Our aim was to find a candidate among 11 crystals that contain molybdenum with a Young's modulus within 10.0 GPa of 344.7 GPa. The calculations were done one crystal at a time in the unnamed plane-wave code with HSE06.

From earlier calculations we already know the formation energy for every candidate. These values are shown here:

```
candidate         formation energy (eV/atom)
HfMoSi2C4 (P3m1)                        0.11
NbW4Mo (C2/m)                          -0.06
NbMoSi4 (P4/mmm)                       -0.52
NbWMo2 (F-43m)                         -0.07
MoP2 (C2/m)                            -0.58
CrMoP2 (P-3m1)                         -0.38
VMoSi2Ge2 (Aem2)                       -0.30
Pt2WMo (P4/mmm)                        -0.24
NbVMo2 (F-43m)                         -0.08
Al10WMo (P321)                         -0.23
TiMo3N4 (P-3m1)                        -0.69
```

Our choice was guided by earlier results for crystals that contain molybdenum, where those with a higher formation energy mostly have a lower Young's modulus. The first candidate is Al10WMo, and its Young's modulus comes out as 258.7 GPa. That falls short of the target. Moving to a lower formation energy, we tried VMoSi2Ge2 at -0.30 eV/atom, which gives 350.1 GPa. That is close enough, so this is the one.